The target is a density of 5.196 g/cm³ for ZnSe (P6_3mc), to within 0.005 g/cm³. Runs with PET-MAD-S 1.6 in UPET at different values of the strain along [1-100] under uniaxial stress are used to locate it. We were able to run the calculations at -1.5, 0, +1.5 and +3 %, and at no other settings.

The initial setting is 0 %, and it gives 5.268 g/cm³.

With the value too high, the choice of the next setting follows from the fact that stretching a crystal usually lowers its density. Accordingly, +1.5 % is tried next, and it yields 5.234 g/cm³.

A straight line through the last two runs reaches the target at about +3.2 %. The nearest available setting is +3 %, which gives 5.199 g/cm³.

The search is therefore complete after three runs.